We searched among 12 crystals of space group C2/m for one with a Debye temperature of 449.63 K, within 20.00 K, calculating the Debye temperature of one candidate at a time with PET-OMat-S in UPET. Each candidate's mean nearest-neighbour distance had been calculated earlier. The values were as follows.

| candidate | mean nearest-neighbour distance (Å) |
|---|---|
| CaZrC4 | 1.66 |
| RbKLa2Te4 | 3.35 |
| Ca5SeS4 | 2.86 |
| Mg5SeS4 | 2.60 |
| Co2Cu4Ag | 2.47 |
| Zr5Hf2N7 | 2.26 |
| Co3Ni2 | 2.46 |
| ZrHfTiN3 | 2.20 |
| Pt4SiGe | 2.48 |
| Sc5ZrN6 | 2.26 |
| TaNbAl6 | 2.73 |
| NiCuAg2Au4Sn4 | 2.74 |

The choice was guided by earlier results for crystals of space group C2/m: among them, a larger mean nearest-neighbour distance mostly came with a lower Debye temperature.

1. A first run was made for Pt4SiGe, giving 253.46 K.
2. Since the value was below the target, the search moved to a smaller mean nearest-neighbour distance with Zr5Hf2N7, at 2.26 Å, which gave 551.33 K.
3. Being too high, the result led to the choice of Co2Cu4Ag, a crystal with a larger mean nearest-neighbour distance of 2.47 Å, which yielded 334.02 K.
4. The last value fell short of the target, so Co3Ni2, with its smaller mean nearest-neighbour distance of 2.46 Å, was calculated next, giving 487.42 K.

After four runs, the search was stopped. The results gathered and the guiding rule placed the mean nearest-neighbour distance of the wanted crystal between 2.46 Å and 2.47 Å, but no remaining candidate had a value there. Of the crystals computed, Co3Ni2 came closest, with 487.42 K.